# Finding the biaxial strain in the (001) plane that gives Cd3Br4F2 (I4/mmm) a desired minimum direct gap

The aim here is to find the biaxial strain in the (001) plane at which Cd3Br4F2 (I4/mmm) has a minimum direct gap of 1.655 eV to within 0.007 eV. We address this with PBEsol in the unnamed plane-wave code. Runs are available at 0, +0.8, +1.6 and +2.4 % and at no other settings.

At 0 %, the starting point, the result is 1.744 eV.

Because the first run was already at a limit of the range and came out too high, the remaining choices all fall on one side. +0.8 % was next in line and produced 1.698 eV.

A straight line through the last two runs reaches the target at about +1.55 %. The nearest available setting is +1.6 %, which gives 1.651 eV.

This is within the tolerance of the target value, so the search ends here after three runs.